# Locating the strain along [0001] under uniaxial stress that yields the required volume per atom in GaN (wurtzite)

Runs with Stillinger-Weber in LAMMPS are used to determine the strain along [0001] under uniaxial stress at which GaN (wurtzite) has a volume per atom of 11.39 Å³, within 0.01 Å³. Runs can be carried out at -1.6, -0.8, 0, +0.8 and +1.6 %, and nowhere in between.

A first run at 0 % yields 11.48 Å³. At this stage the result is too high. It is known that stretching a crystal usually gives it more volume, so the search moved to -0.8 %, which gave 11.44 Å³. A linear estimate from the last two runs puts the target at roughly -1.80 %. The closest setting available is -1.6 %, and it gives 11.39 Å³. As this is within the tolerance around the target, the search ends.

The table below gives every run, in chronological order.

```
strain (%)  volume per atom (Å³)
0                          11.48
-0.8                       11.44
-1.6                       11.39
```